Runs at different values of the biaxial strain in the (001) plane were performed with PET-OMAD-S in UPET 0.3.1 in order to bring the density of Na2S (antifluorite) to 1.93 g/cm³, within 0.01 g/cm³. The settings accessible to the calculations are restricted to -2, -1, 0, +1 and +2 %.

Starting at 0 %, the calculation yields 1.88 g/cm³. Because stretching a crystal usually lowers its density, and the current value is too low, the search was moved to -1 %. There, 1.91 g/cm³ was obtained. Assuming a linear dependence between the last two points, the target would be reached at about -1.7 %. At -2 %, the nearest setting available, 1.93 g/cm³ is obtained. This is within the tolerance of the target, 1.93 g/cm³, and the search was ended after three runs.

All runs described above are listed in the following table in the order in which they were performed.

```
strain (%)  density (g/cm³)
0                      1.88
-1                     1.91
-2                     1.93
```